ZnPbO2 (single layer): finding the share of Pb replaced by Ge that gives a chosen lattice parameter a

At what share of Pb replaced by Ge does the lattice parameter a of ZnPbO2 (single layer) reach 3.8281 Å, within 0.0060 Å? Calculations with AM05 in SIESTA 5.4.2 answer this question. Runs are possible at 0, 25, 50, 75 and 100 % and at no other setting.

The first run, at 25 %, gives 3.9149 Å.

This is too high. One run does not show which way to go, so a second run follows at 75 %. It gives 3.8516 Å.

A linear estimate from the last two runs puts the target near 94 %. We run at 100 %, the closest available setting, and obtain 3.8288 Å.

This lies within the tolerance. The search ends here.